**Mean nearest-neighbour distance target across crystals that contain silver**

Search across 9 crystals that contain silver. Target mean nearest-neighbour distance: 2.6873 Å ± 0.0300 Å. Each candidate is run with vdW-DF in SIESTA.

Known mean atomic mass for each candidate:

| candidate | structure | mean atomic mass (u) |
|---|---|---|
| Sr2AgO4 | I4/mmm | 49.59 |
| AgAu | R-3m | 152.42 |
| LiAg | CsCl type | 57.41 |
| Al2CuAg | Cm | 56.34 |
| LaZnAg | P-6m2 | 104.05 |
| AgAu | CsCl type | 152.42 |
| Na2LiAg2F5 | Imm2 | 36.37 |
| Ag2Au2TeSe | Amm2 | 136.04 |
| NaLi2Ag2F5 | Imm2 | 34.76 |

Earlier results for crystals that contain silver show that a higher mean atomic mass mostly comes with a larger mean nearest-neighbour distance. This guides the choice of candidate.

First candidate: AgAu (CsCl type). Mean nearest-neighbour distance: 2.9068 Å. This is too high, so a crystal with a lower mean atomic mass comes next: Ag2Au2TeSe, whose mean atomic mass is 136.04 u. It gives 2.6941 Å. Target met. This crystal ends the search after two runs.